I search for the strain along [110] under uniaxial stress that gives TiAl3 (Cu3Au type) a mean nearest-neighbour distance of 2.72 Å (tolerance 0.01 Å), calculating with PBEsol in SIESTA. I can only run the calculations at -3, -2, -1 and 0 %.

The first setting I try is 0 %. Result: 2.80 Å.

The last result is too high, and stretching a crystal usually moves its atoms apart. I therefore chose -1 % as the next setting. Result: 2.77 Å.

The linear estimate from the last two runs is about -2.7 %. Nearest setting available: -3 %. Result: 2.71 Å.

That is inside the tolerance, and I need no further runs.

Table of all runs so far, in the order made:

```
strain (%)  mean nearest-neighbour distance (Å)
0                                          2.80
-1                                         2.77
-3                                         2.71
```